The task is to find, among 12 films with (100) faces, a crystal with an ionisation energy of 7.043 eV, to within 0.200 eV. Each candidate is calculated separately with PBEsol in GPAW 26.7.0. Known values of the band gap from earlier calculations are given for all candidates in the table below.

```
candidate	crystal structure	film	band gap (eV)
Cd2SeS(100)	Pmn2_1	6.3 Å	1.60
ZrTiO4(100)	Pmma	3.9 Å	2.88
Al5As3P2(100)	Imm2	4.0 Å	2.01
BaSrO4(100)	Pmn2_1	10.1 Å	2.43
YAgTe2(100)	P-42_1m	10.4 Å	0.54
HfMoO5(100)	Pmn2_1	7.7 Å	1.92
Ag2Se(100)	P2_12_12_1	6.7 Å	0.45
GeO2(100)	P4_12_12	9.9 Å	3.07
Pb4TeSe2S(100)	I4/mmm	6.2 Å	1.05
Si3GeSn2(100)	Imm2	6.1 Å, H-capped	1.02
SiO2(100)	I4_1/amd	3.5 Å	5.00
Ca3H2I4(100)	I4/mmm	13.4 Å	2.36
```

For films with (100) faces, earlier results link a larger band gap to a higher ionisation energy in most cases. The choice of candidates follows this rule.

The first candidate is Si3GeSn2(100). Its ionisation energy comes out as 4.615 eV. We need a higher value and therefore a larger band gap. The next candidate, GeO2(100) (3.07 eV), yields 8.315 eV. Drawing a straight line through the last two results gives a band gap of about 2.37 eV for the target. Next, then, is Ca3H2I4(100) (2.36 eV), with 6.001 eV. The last two results, joined by a straight line, point to a band gap near 2.68 eV. Running ZrTiO4(100), whose band gap of 2.88 eV is the nearest among those left, gives 7.124 eV. With this result the target of 7.043 eV is met, and the search among the crystals is complete.